### Finding a crystal with a set change in volume per atom among point defects in crystals that contain gold

We searched 12 point defects in crystals that contain gold for one with a change in volume per atom of -1.52 % (within 0.05 %). Candidates were calculated one after another with EAM in LAMMPS. Earlier calculations had given the distance to the site's neighbours for every candidate, as shown in the following table.

```
candidate  crystal structure                      defect  mean distance to neighbours (Å)
Au2Pb            cubic Laves  Ag-doped, cell of 24 atoms                             2.88
AgAu2Pd                 P2/m                    6.25% Mg                             2.90
MgAuPd6               P4/mmm  Ni-doped, cell of 32 atoms                             2.74
CuAu3                 P4/mmm  Co-doped, cell of 32 atoms                             2.74
AgAu                    R-3m  Cu-doped, cell of 32 atoms                             2.83
AuPd                    R-3m  Cu-doped, cell of 32 atoms                             2.80
Ni7Au                  Fm-3m  Co-doped, cell of 32 atoms                             2.49
CuAu4                   R-3m  Ag-doped, cell of 35 atoms                             2.88
TiAu4                   I4/m  Ag-doped, cell of 30 atoms                             2.92
AuPt3             Cu3Au type  Cu-doped, cell of 32 atoms                             2.74
NiAgAuPd                  Cm                    16.7% Cu                             2.74
Ag3Au                 I4/mmm  Cu-doped, cell of 32 atoms                             2.85
```

Among point defects in crystals that contain gold, a larger distance to the site's neighbours had mostly gone with a larger change in volume per atom in earlier results, and we chose candidates accordingly. The first candidate was Cu-doped AgAu, and its change in volume per atom came out as -0.73 %. This was too high, so a crystal with a smaller distance to the site's neighbours came next: Ni-doped MgAuPd6, whose distance to the site's neighbours is 2.74 Å. It gave -0.56 %. The result of Ni-doped MgAuPd6 moved away from the target despite its distance to the site's neighbours, so the rule of thumb did not hold here. We continued. Since the result was too high, we chose Co-doped Ni7Au, with a smaller distance to the site's neighbours (2.49 Å). Its result was -1.55 %. This was the crystal we were looking for, so the search ended after three runs.